## What biaxial strain in the (0001) plane gives In2Se2S (P-3m1) the in-plane stress we are after

The aim was an in-plane stress of 2.14 GPa for In2Se2S (P-3m1), within 0.20 GPa, by adjusting the biaxial strain in the (0001) plane. All runs were PBE+D3(BJ) calculations in VASP. The calculations can only be run at -2, -1, +1 and +2 %.

To begin with I did a run at −2 % and got −2.31 GPa. So far the value had come out too low. As more stretching needs more tensile stress, the sensible next step was −1 %, and that run gave −1.11 GPa. Fitting a straight line to the last two runs points to about +1.7 %. The run at +2 %, as close to that as the settings allow, gave 2.14 GPa. That falls within the tolerance, so no further runs were needed.